So here's the problem: for YInN2 (C2/m), what strain along [100] under uniaxial stress gives a uniaxial stress of -2.4 GPa, to within 0.5 GPa? We'll work it out with PBEsol calculations in VASP. The set of possible runs is limited to -2, -1, +1 and +2 %.

Starting at +1 %, the result is 2.6 GPa. The current value is too high. It is known that more stretching needs more tensile stress. Following that, the next setting is -1 %, with a result of -2.7 GPa. Since this is within the tolerance of the target value, there is no need for another run.